### Selecting the share of Fe replaced by Ni for a given density in GaFe3N (Pm-3m)

The question considered here is which share of Fe replaced by Ni brings the density of GaFe3N (Pm-3m) to 7.879 g/cm³, to within 0.010 g/cm³. It is answered by calculations in VASP with PBE. Runs were possible at 33.3, 66.7, 83.3 and 100 % only, and the discussion below is confined to these settings.

The search begins at 66.7 %, where the result is 7.827 g/cm³.

The value lies below the target. To establish the direction of the dependence, the calculation is repeated at 100 %, where the result is 7.949 g/cm³.

Drawing a straight line through the two most recent results, the target would be met at approximately 81 %. The calculation is therefore made at 83.3 %, the nearest available setting, and gives 7.880 g/cm³.

With this result, the target of 7.879 g/cm³ is met within the tolerance, and the search concludes after three runs.

For reference, the following table lists every run in the sequence in which it was performed.

| share replaced (%) | density (g/cm³) |
|---|---|
| 66.7 | 7.827 |
| 100 | 7.949 |
| 83.3 | 7.880 |